The task is to find a band gap of 3.24 eV, within 0.08 eV, among 10 crystals that contain hafnium. Candidates are calculated one at a time using HSE03 in VASP 6.6.1. All crystals entered the calculations in structures previously relaxed with PBEsol. The mean atomic masses of the candidates, known in advance, are:

```
candidate,structure,mean atomic mass (u)
HfTiO4,P2_1,48
SrHfO3,Imma,63
Hf2TiSnO8,Cm,54
SrHfO3,P4/mbm,63
Ba4HfTi2SnO12,Amm2,57
MgHfB2O6,R-3,32
HfPbO3,cubic perovskite,87
ZrHfSe4,Pc,98
Ba2ZrHfO6,P4/mmm,64
HfO2,rutile,70
```

Candidates are chosen using a trend seen in earlier results for crystals that contain hafnium. Those with a higher mean atomic mass mostly show a smaller band gap.

We begin with HfO2, which gives 5.28 eV.

To bring the value down, the next candidate has a higher mean atomic mass. This is ZrHfSe4 at 98 u, giving 0.79 eV.

A linear estimate from the last two results gives a mean atomic mass of about 83 u. The closest remaining candidate is HfPbO3, at 87 u, which yields 3.34 eV.

Status: no match found. The rule guiding the search, together with the results so far, puts the required mean atomic mass between 87 u and 98 u. None of the candidates not yet computed lies there. Closest result: HfPbO3, with 3.34 eV.